At which biaxial strain in the (100) plane does the minimum direct gap of Mg2GeSnO6 (Cm) come to 0.407 eV, within 0.008 eV? This is determined by calculations with PBEsol in CP2K. No settings other than -1.6, 0, +0.8 and +1.6 % can be run.

A first run at 0 % gives a value of 0.450 eV. Since the value is too high and one run does not show the trend, the next run is at -1.6 %. Result: 0.516 eV. A straight line through the last two runs reaches the target at about +1.04 %. The nearest available setting, +0.8 %, gives 0.404 eV. That meets the target of 0.407 eV within the set tolerance, so no further runs are needed.